**Searching crystals of space group R-3c that contain sulfur for a wanted value of band gap**

The exercise asked which of 11 crystals of space group R-3c that contain sulfur had a band gap of 2.34 eV, within 0.09 eV. The band gap was calculated with PBEsol in GPAW, one candidate at a time. The volume per atom of each candidate was already known from earlier calculations and is listed below.

```
candidate  volume per atom (Å³)
Mn2S3                     14.48
Ga2S3                     18.16
NaS3N                     18.00
CaCS3                     22.25
YAlS3                     19.02
Fe2S3                     13.26
CdCS3                     19.49
Lu2S3                     23.09
ZrCdS3                    21.87
Al2S3                     17.14
ZrHgS3                    22.11
```

For crystals of space group R-3c that contain sulfur, earlier results indicated that a larger volume per atom mostly went with a larger band gap. We used this to choose among the candidates.

Starting with CaCS3, we found a band gap of 1.31 eV. Since the value was below the target, the search moved to a larger volume per atom with Lu2S3, at 23.09 Å³, which gave 2.28 eV. The result was within the tolerance of the target, which identified this crystal as the one sought.